Which of 10 crystals of space group P-43m has a lattice parameter a of 5.7809 Å, to within 0.0700 Å? We calculate the lattice parameter a for one candidate at a time, using rev-vdW-DF2 in Quantum ESPRESSO 7.5.

The table below gives the mean atomic mass of each candidate, which is known in advance.

| candidate | mean atomic mass (u) |
|---|---|
| ZrI4 | 119.76 |
| SnBr4 | 87.67 |
| Ga4C | 58.18 |
| HfBr4 | 99.62 |
| Ga4N | 58.58 |
| GeBr4 | 78.45 |
| SnI4 | 125.26 |
| SiBr4 | 69.54 |
| PbBr4 | 105.36 |
| SnCl4 | 52.10 |

To guide the choice, we use what earlier results for crystals of space group P-43m show, namely that a higher mean atomic mass usually comes with a larger lattice parameter a.

First we calculate SnBr4 and obtain a lattice parameter a of 5.6697 Å. This is too low, so we turn to a crystal with a higher mean atomic mass: HfBr4, whose mean atomic mass is 99.62 u. It gives 5.7399 Å. With this result the search ends, since the crystal matches the target of 5.7809 Å.